Which of 13 crystals of four elements has an effective hole mass of 2.1 mₑ, within 0.1 mₑ? To find out, the effective hole mass is calculated for one candidate at a time with PBE in SIESTA. The structures used here were not relaxed with the same method but had been relaxed beforehand with PBEsol. From earlier calculations, we know the minimum direct gap of each candidate. The values are collected in the table below.

```
candidate            minimum direct gap (eV)
Sr2ZrPbO6 (Fm-3m)                        2.6
Ba3Nb2SnO9 (P-3m1)                       1.1
LaSc2SbO6 (R32)                          1.1
YSc3InN5 (Cm)                            1.3
ZnCdSeS (P3m1)                           0.8
NaLiGa2Se4 (C222_1)                      2.0
NaLiTa2O6 (R3)                           3.3
YAl6GaN8 (C2/m)                          2.8
Zn3Pb2SeS4 (R3m)                         1.3
Ta2ZnCdO7 (Imma)                         2.3
Al2GaIn4P7 (R3m)                         1.0
ScAl2InO6 (R3)                           3.6
BaHfAl2O6 (R32)                          3.3
```

Among crystals of four elements, a larger minimum direct gap has mostly gone together with a larger effective hole mass in earlier results, and the search uses this to decide which candidate to try.

1. Our first calculation is for Zn3Pb2SeS4, and it returns an effective hole mass of 0.4 mₑ.
2. Being below the target, the result points toward a larger minimum direct gap, so we calculate ScAl2InO6 (3.6 eV) and find 2.1 mₑ.

With that, the search is over, since this crystal matches the target within the tolerance after two runs.